The task for GeTe (R3m) is to find the biaxial strain in the (0001) plane that brings its volume per atom to 25.71 Å³, within 0.04 Å³, using LDA calculations in CP2K. Only -2.4, -1.6, -0.8 and 0 % are available as settings for the runs.

First run at 0 %: 26.03 Å³. Result too high at this point. It is known that stretching a crystal usually gives it more volume. Following that, -0.8 % was tried and gave 25.81 Å³. Not far enough yet. Continuing to -1.6 % yields 25.59 Å³. Neither -1.6 % nor -0.8 % comes within tolerance of the target, although the two neighbours bracket 25.71 Å³. Of the two, -0.8 % is closer, at 25.81 Å³. By linear interpolation the target would sit at about -1.16 %.

For reference, here are the runs above in the sequence they were carried out.

| strain (%) | volume per atom (Å³) |
|---|---|
| 0 | 26.03 |
| -0.8 | 25.81 |
| -1.6 | 25.59 |